Using PBEsol in VASP, I search for the biaxial strain in the (0001) plane at which the density of In4AuPt (R-3m) equals 10.364 g/cm³, within 0.020 g/cm³. I can only run the calculation at the following settings: 0, +0.75, +1.5 and +2.25 %.

I start with a run at 0 % and obtain 10.550 g/cm³. My result is too high at this point. Since stretching a crystal usually lowers its density, the next setting should be +1.5 %. It gives 10.406 g/cm³. A straight line through the last two runs reaches the target at about +1.94 %. The nearest setting available is +2.25 %, which gives 10.328 g/cm³. No setting meets the tolerance. The target of 10.364 g/cm³ lies between the results for +1.5 % and +2.25 %, which are neighbours, but neither is close enough. The closest is +2.25 %, with 10.328 g/cm³. A straight line between the two results reaches the target at about +1.90 %.